Out of 13 crystals that contain oxygen, the aim was to find one with a density of 9.1 g/cm³, allowing 0.2 g/cm³. Candidates were calculated one after another with MACE-MPA-0 in MACE 0.3.16.

The known mean atomic mass of each candidate is given below.

| candidate | mean atomic mass (u) |
|---|---|
| BaHfGa2O6 (P4/mmm) | 55.1 |
| KHf2AlO6 (Amm2) | 51.9 |
| MnP2O6 (P-31m) | 23.7 |
| NaFeO2 (C2/m) | 27.7 |
| NaAgH2O2 (Pm) | 27.5 |
| AlGaO3 (R-3c) | 28.9 |
| YTiO3 (R-3c) | 37.0 |
| PbGeO3 (cubic perovskite) | 65.6 |
| CsScSO (Pmm2) | 56.5 |
| Mg2SeSO2 (R3m) | 31.9 |
| AgNbO3 (R-3) | 49.8 |
| Hf2TiNbO8 (Cmm2) | 52.1 |
| MgCd2O3 (Cmc2_1) | 49.5 |

The choice was guided by earlier results for crystals that contain oxygen: among them, a higher mean atomic mass mostly came with a higher density.

The first candidate was AgNbO3, whose density came out as 5.8 g/cm³. The last value fell short of the target, so CsScSO, with its higher mean atomic mass of 56.5 u, was calculated next, giving 3.4 g/cm³. The calculation for CsScSO moved the result away from the target. The rule of thumb had not held here, so mean atomic mass could not be the whole story, and we went on. Since the value was below the target, the search moved to a higher mean atomic mass with PbGeO3, at 65.6 u, which gave 9.1 g/cm³. With the value inside the tolerance around the target of 9.1 g/cm³, this crystal was the answer, found after three runs.